Among 11 crystals of space group P-3m1, we are looking for a maximum zone-centre phonon frequency without LO shift of 509.0 cm⁻¹, within 10.0 cm⁻¹, calculating one candidate after another with PET-OMat-S in UPET.

Earlier calculations already give the volume per atom of each candidate, listed below.

```
candidate,volume per atom (Å³)
CuAu2Pt3Sn6,21.50
Zr4NbCrN6,11.33
Ti2Nb4C3,13.97
Ba2EuSi6,23.99
Sc2HfN3,11.56
ZrHf5N6,11.74
Ti4NbCrN6,9.70
MgBe2P2,14.35
Ba2MgS3,27.80
Hf4NbCrN6,11.04
TaV5Si2C4,11.04
```

For crystals of space group P-3m1, past results suggest that a lower maximum zone-centre phonon frequency without LO shift usually comes with a larger volume per atom. We pick candidates with that in mind. Our first calculation, for Zr4NbCrN6, gives 522.1 cm⁻¹. Too high. Going to a larger volume per atom, we tried Sc2HfN3 (11.56 Å³) and got 545.7 cm⁻¹. The result for Sc2HfN3 moved away from the target, against the rule of thumb, so the volume per atom is not all that matters. We carry on with the search. To bring the value down to the target, we chose a crystal with a larger volume per atom, namely Ti2Nb4C3 at 13.97 Å³. The result is 614.5 cm⁻¹. The rule of thumb did not hold for Ti2Nb4C3, whose result is further from the target. Other factors besides the volume per atom play a part, so we keep going. To bring the value down to the target, we chose a crystal with a larger volume per atom, namely CuAu2Pt3Sn6 at 21.50 Å³. The result is 222.4 cm⁻¹. Going by a linear estimate from the last two results, the target lies at a volume per atom of about 16.00 Å³. The best match left is MgBe2P2 at 14.35 Å³, giving 503.5 cm⁻¹. With that, we have found the crystal we wanted, and no further candidates need checking.